Our question: at what strain along [010] under uniaxial stress does the uniaxial stress of W3MoSe4S4 (Pm) reach -1.8 GPa, within 0.3 GPa? We answer it with PBE+D3(BJ) calculations in VASP 6.6.1. The answer must come from the settings we can actually run. Those are -1.5, -0.75, +0.75 and +1.5 %, and only those.

Run one, at -1.5 %, gives -3.4 GPa.
We are too low at the moment. Recall that more stretching needs more tensile stress. This points us to +0.75 %, which gives 1.5 GPa.
Fit a straight line to the last two points. The target falls at roughly -0.77 %. So we run at -0.75 %, the nearest setting. We get -1.6 GPa.
The result lies within the tolerance. The search is over after three runs.